Which of 14 crystals of four elements has a density of states near the Fermi level of 0.24 states/eV per atom, within 0.01 states/eV per atom? We calculate the density of states near the Fermi level for one candidate at a time, using LDA in VASP 6.6.1. The atomic positions and cell shapes had already been relaxed with r2SCAN+rVV10. The present calculations start from those structures.

The mean atomic mass is already known for every candidate. It is listed below.

| candidate | structure | mean atomic mass (u) |
|---|---|---|
| HfSi3Ge2C2 | P3m1 | 54.0 |
| GaBPN | P3m1 | 31.4 |
| CaZnGeAs2 | P-6m2 | 65.6 |
| Si3Ge2PbC2 | P3m1 | 57.6 |
| ZrSi3Ge2C2 | P3m1 | 43.1 |
| GaBSbN | P3m1 | 54.1 |
| CaZnGeBi2 | P-6m2 | 119.2 |
| SiSnPbC | R3m | 91.5 |
| NbMoSeS3 | Pm | 60.7 |
| PtMoSeS3 | Pm | 77.7 |
| PtWSe2S2 | C2/m | 100.2 |
| NbSnPbC | R3m | 107.7 |
| GaInSbN | Cm | 80.1 |
| TaSnPbC | R3m | 129.7 |

For crystals of four elements, earlier results suggest a pattern. Where the mean atomic mass is higher, the density of states near the Fermi level is mostly higher as well. We let this guide the search.

We start the search with Si3Ge2PbC2 and obtain 0.16 states/eV per atom. The result falls short of the target. So we look for a higher mean atomic mass and take GaInSbN, with 80.1 u. Its result is 0.24 states/eV per atom. The result lies within the tolerance, so we have found the crystal we wanted after two runs.